The search looks among 11 crystals of space group P6/mmm for one with a Young's modulus of 58 GPa, within 8 GPa. Candidates are calculated one by one with PBEsol in the unnamed plane-wave code. For each candidate, the volume per atom is known from earlier calculations:

| candidate | volume per atom (Å³) |
|---|---|
| ThRu3Si2 | 16.09 |
| WS3 | 27.27 |
| ThAg2 | 21.99 |
| LiPt5 | 17.25 |
| LaH2F | 17.15 |
| LaAg2 | 23.34 |
| MoO3 | 14.87 |
| LuRu3Si2 | 15.47 |
| ThCu2 | 18.53 |
| SrGa2Ir3 | 17.44 |
| SrPt6B2 | 16.46 |

Among crystals of space group P6/mmm, a larger volume per atom has mostly gone with a lower Young's modulus in earlier results. The search uses this to pick the next candidate.

1. ThCu2 comes first and gives a Young's modulus of 100 GPa.
2. The target lies below this value, so ThAg2, at a larger volume per atom of 21.99 Å³, is calculated next: 108 GPa.
3. Contrary to the rule, ThAg2 leads away from the target. The volume per atom alone does not decide the outcome, and the search continues. Since the value is above the target, LaAg2 is chosen for its larger volume per atom of 23.34 Å³. Its result is 53 GPa.

The search ends with LaAg2: its value of 53 GPa meets the target after three runs.